## Matching a target Debye temperature within a set of crystals that contain lanthanum

The target is a Debye temperature of 524 K ± 10 K. Among 10 crystals that contain lanthanum, candidates are calculated one by one using SevenNet-0 (SevenNet). The volume per atom of the candidates, known from previous calculations, is listed below.

| candidate | structure | volume per atom (Å³) |
|---|---|---|
| KLaZr2O6 | P4/mmm | 14.593 |
| KLaTi2O6 | Pmm2 | 12.365 |
| NaLaZr2O6 | P4/mmm | 14.400 |
| LaLuPCl | R3m | 24.277 |
| LaYGa2O6 | P-3m1 | 13.589 |
| LaGdO3 | P3m1 | 15.550 |
| La2TaSbO8 | Cm | 14.044 |
| LaLuCu2O4 | C2/m | 16.447 |
| KLaSn2O6 | P4/mmm | 13.848 |
| LaSc2BiO6 | P-3m1 | 15.138 |

Among crystals that contain lanthanum, previous calculations indicate that those with a larger volume per atom mostly have a lower Debye temperature, which is used to select the next candidate. For LaGdO3, the first candidate, the calculated Debye temperature is 266 K. The result is too low. Next is a crystal with a smaller volume per atom: KLaTi2O6, with 12.365 Å³. It gives 530 K. This crystal meets the criterion. The search ends after two runs.